Among 11 crystals that contain aluminium, one is sought whose formation energy equals −2.9030 eV/atom within 0.1000 eV/atom. Each candidate is calculated in turn with PBE in the unnamed plane-wave code.

Values of the volume per atom for the candidates are known from earlier calculations and are collected below.

```
candidate,structure,volume per atom (Å³)
Al2In2CoAu,R-3m,20.024
AlGa3In4O12,R3,11.246
Al2GaIn2P5,Pm,22.940
Al3BSb4,P-43m,26.951
AlGa5N6,P31m,11.568
CrAlFeSb,P2_1,15.361
Al2In3N5,R3m,13.807
Al2O3,R-3,9.214
YTiAl2O6,Imm2,10.015
Al4AsPSe3,P-6m2,22.162
Y2AlIn5,I4/mmm,24.238
```

Earlier results for crystals that contain aluminium show that those with a larger volume per atom mostly have a higher formation energy. This guides the choice of candidates. The first candidate is Al2In3N5, whose formation energy comes out as −0.3508 eV/atom. This is too high, so the next candidate should have a smaller volume per atom: Al2O3, with 9.214 Å³. It gives −2.9181 eV/atom. This crystal meets the target of −2.9030 eV/atom within the tolerance, and the search ends after two runs.